Here the density of TiNb4C2N3 (R-3m) should come out at 7.774 g/cm³, within 0.010 g/cm³. The unknown is the pressure. We search for it with PET-OMAD-S runs in UPET 0.3.1. Runs are only possible at 0, 2.5, 5 and 7.5 GPa.

A first calculation at 0 GPa gives 7.663 g/cm³. So far the value is too low. Since pressure raises the density, the search moves to 2.5 GPa. The result is 7.731 g/cm³. From the last two runs, a linear estimate gives roughly 4.1 GPa. The closest setting we can use is 5 GPa. There the value is 7.797 g/cm³. No setting meets the target. The settings 2.5 GPa and 5 GPa are neighbours, and 7.774 g/cm³ falls between their results. Both miss the tolerance. The nearer is 5 GPa, with 7.797 g/cm³. Linear interpolation puts the target at roughly 4.1 GPa.